Calculations with PBEsol in VASP 6.6.1 are used to find at which biaxial strain in its plane the mean nearest-neighbour distance of VCrCl6 (single layer) comes to 2.3365 Å, within 0.0008 Å. Runs could be performed at 0, +0.75, +1.5 and +3 % and at no other settings.

At 0 %, the first run yields 2.3288 Å. The value so far was too low. Since stretching a crystal usually moves its atoms apart, the next run moved to +1.5 %, which gave 2.3370 Å. The result falls within the tolerance, which concluded the search. For exactly 2.3365 Å, interpolation between the runs suggests about +1.409 %.